Searching crystals that contain boron for a target maximum zone-centre phonon frequency without LO shift

Using r2SCAN in VASP, we calculate the maximum zone-centre phonon frequency without LO shift of 15 crystals that contain boron one by one until we find a value within 20.0 cm⁻¹ of 600.5 cm⁻¹. For each candidate we already have the volume per atom from previous calculations, as listed here:

\begin{tabular}{lr}
\hline
candidate & volume per atom (Å³) \\
\hline
GaB2SbAs2 (P3m1) & 18.197 \\
SrB6 (Pm-3m) & 10.517 \\
BSb (zinc blende) & 18.158 \\
ZrB2 (P6/mmm) & 10.289 \\
GaBSbAs (R3m) & 20.518 \\
GaB2PN2 (I-4m2) & 9.643 \\
AlBP2 (R3m) & 15.996 \\
B4PN3 (Amm2) & 7.349 \\
CrBO3 (R-3c) & 8.672 \\
In3BN4 (P-43m) & 12.534 \\
AlB3P4 (Amm2) & 13.858 \\
B3PN2 (Imm2) & 7.724 \\
HfTaB2 (P4/mmm) & 12.901 \\
B4P3N (P-43m) & 10.136 \\
MoB (Cmcm) & 10.330 \\
\hline
\end{tabular}

Among crystals that contain boron, a larger volume per atom has mostly gone with a lower maximum zone-centre phonon frequency without LO shift in earlier results, and this guides which candidate to try next.

Starting with AlB3P4, we obtain 747.4 cm⁻¹. To bring the value down toward the target, we try a larger volume per atom. AlBP2, at 15.996 Å³, gives 712.3 cm⁻¹. That is above the target, so the next candidate should have a larger volume per atom: BSb, whose volume per atom is 18.158 Å³. It gives 601.7 cm⁻¹. That result is within the tolerance, so this crystal is the one sought.